# Determination of the pressure at which TiWO5 (Pm) attains a specified density

The pressure at which the density of TiWO5 (Pm) reaches 6.16 g/cm³, within 0.01 g/cm³, is sought. It is determined by calculations with PET-OMat-S in UPET. The available settings are restricted to 0, 2.5, 5 and 7.5 GPa.

The first run, at 0 GPa, gives 5.98 g/cm³. So far the value is too low. It is known that pressure raises the density, and the search is therefore moved to 5 GPa, where 6.17 g/cm³ results. The target of 6.16 g/cm³ is thus reached within the tolerance, and the search ends here. Interpolating between the runs, a value of exactly 6.16 g/cm³ is expected at about 4.74 GPa.